The search is for a crystal among 9 point defects in crystals that contain selenium whose change in volume per atom is -0.96 %, within 0.10 %. Candidates are calculated one at a time with PET-OMat-S+D3(BJ) in UPET.

Previous calculations provide the distance to the site's neighbours for all candidates.

| candidate | crystal structure | defect | mean distance to neighbours (Å) |
|---|---|---|---|
| BiSbSe2Br2 | P2_1/m | S-doped, cell of 24 atoms | 2.628 |
| WSeS | P-6m2 | N-doped, cell of 24 atoms | 2.035 |
| Zn2SeS | R3m | Mg-doped, cell of 28 atoms | 2.471 |
| WMoTe2Se2 | P3m1 | I-doped, cell of 24 atoms | 2.729 |
| BiSb3Te5Se | R3m | I-doped, cell of 30 atoms | 3.205 |
| ScSbTe2Se | R3m | 14.3% P | 2.547 |
| SnSe2 | CdI2 type | P-doped, cell of 27 atoms | 2.634 |
| GaIn3Se2S2 | P3m1 | 8.33% Ge | 2.403 |
| In4Se3S | P3m1 | Cl-doped, cell of 32 atoms | 2.735 |

Earlier results for point defects in crystals that contain selenium show that those with a larger distance to the site's neighbours mostly have a larger change in volume per atom. This relation guides the choice among the candidates. The first candidate is I-doped WMoTe2Se2, whose change in volume per atom comes out as 0.36 %. Since the value is too high, ScSbTe2Se with 14.3% P is chosen next for its smaller distance to the site's neighbours of 2.547 Å. It yields -1.45 %. A linear estimate from the last two results places the target near a distance to the site's neighbours of 2.596 Å. The closest remaining candidate is S-doped BiSbSe2Br2, at 2.628 Å, which yields -0.96 %. With this result the search is complete after three runs, and this crystal is the one sought.